Tuning the density of NbCd (Pmma) by biaxial strain in the (001) plane

Which biaxial strain in the (001) plane gives NbCd (Pmma) a density of 8.87 g/cm³ within 0.01 g/cm³? Calculations with r2SCAN in GPAW 26.7.0 answer this. Calculations are available only at -0.5, 0, +0.5 and +1 %.

A first calculation at 0 % returns 8.98 g/cm³.

The search moves to +0.5 %, because the value is too high and stretching a crystal usually lowers its density. The result there is 8.93 g/cm³.

A straight line through the last two runs reaches the target at about +1.10 %. The nearest available setting is +1 %, which gives 8.87 g/cm³.

With the result this close to 8.87 g/cm³, within the tolerance, no further runs are needed. The search took three runs.